**Locating the strain along [100] under uniaxial stress at which YAlGa2N4 (Pm) attains a prescribed minimum direct gap**

This section follows a search for the strain along [100] under uniaxial stress that gives YAlGa2N4 (Pm) a minimum direct gap of 1.94 eV, within 0.01 eV, the minimum direct gap being calculated with PBEsol in Quantum ESPRESSO. The search is confined to the settings -1.6, -0.8, 0, +0.8 and +1.6 %, since these are the only ones at which a run can be made.

The search opens with a run at 0 %, which gives 1.83 eV.
As the result is too low and one run is not enough to tell the direction, we try +1.6 % next, which gives 1.94 eV.
The value is within the tolerance, so the search stops at this point.